Matching a prescribed Debye temperature within crystals that contain germanium

Among 13 crystals that contain germanium, one with a Debye temperature of 207.82 K within 10.00 K is sought. Candidates are calculated one after another using PET-OMat-S in UPET. The table below lists the mean nearest-neighbour distance of each candidate, taken from earlier calculations.

```
candidate    structure  mean nearest-neighbour distance (Å)
W5Ge3         P6_3/mcm                               2.5858
Pt2Ir2SiGe3         Pm                               2.4752
Si11Ge            C222                               2.4830
Ti3Co3SiGe2        P-6                               2.4232
TaVGe2            R-3m                               2.5455
Ge3C              C2/m                               1.9485
ZnGeAs2          I-42d                               2.4821
Ni3PtSiGe         P3m1                               2.4070
Pd4Si3Ge            Pm                               2.4686
ZnAg2GeTe4         I-4                               2.7005
Si5Ge6Sn            Cm                               2.4338
Ti2Pt2SiGe       P-4m2                               2.5640
Si7Ge3C2            Cm                               2.1090
```

Earlier results for crystals that contain germanium show that those with a larger mean nearest-neighbour distance mostly have a lower Debye temperature. This trend guides the choice of candidates.

Si5Ge6Sn is taken first and gives 387.32 K.

The value lies above the target. The search therefore moves to W5Ge3, with a larger mean nearest-neighbour distance of 2.5858 Å, and obtains 265.84 K.

The last two results, taken on a straight line, point to a mean nearest-neighbour distance of about 2.6584 Å. The closest remaining crystal, ZnAg2GeTe4 with 2.7005 Å, gives 172.38 K.

The search ended without a match. The results so far and the rule that guided the search place the wanted crystal at a mean nearest-neighbour distance between 2.5858 Å and 2.7005 Å, but none of the untried candidates lies in that range. The closest result was that of ZnAg2GeTe4, at 172.38 K.